## Matching a target density among crystals of space group P6_3/mmc

To find which of 13 crystals of space group P6_3/mmc came to a density of 4.4 g/cm³, within 0.2 g/cm³, candidates were calculated singly in VASP 6.6.1 with LDA.

For all candidates, the mean atomic mass was known beforehand:

\begin{tabular}{lr}
\hline
candidate & mean atomic mass (u) \\
\hline
Hf & 178.5 \\
ZrP & 61.1 \\
Ti3Al & 42.6 \\
SrPtAs & 119.2 \\
Ti3Si & 42.9 \\
Sb & 121.8 \\
Mg2Zn & 38.0 \\
GaSn3 & 106.5 \\
Na2Pt & 80.4 \\
AlN & 20.5 \\
Sn & 118.7 \\
GaSe & 74.3 \\
PbO & 111.6 \\
\hline
\end{tabular}

For crystals of space group P6_3/mmc, earlier results indicated that the density was mostly higher where the mean atomic mass was higher. This rule guided the search. The search began with Ti3Si, which gave 4.9 g/cm³. To bring the value down, Mg2Zn was calculated next, its mean atomic mass being 38.0 u and thus lower. The result was 3.4 g/cm³. To raise the value, Ti3Al was calculated next, its mean atomic mass being 42.6 u and thus higher. The result was 4.5 g/cm³. This was the crystal sought, and the search ended after three runs.